At which pressure does LiScF4 (R-3m) have a lattice parameter a of 3.7182 Å, within 0.0030 Å? The calculations below, done with BLYP in VASP 6.6.1, answer this. The setup allows runs at 0, 1.5, 3 and 6 GPa and at no other settings.

I started at 0 GPa, which gives 3.7507 Å. The value so far is too high. Since pressure usually shortens the lattice parameters, the next run was 3 GPa, which gave 3.7166 Å. This meets the target of 3.7182 Å within the tolerance, and the search stops after two runs.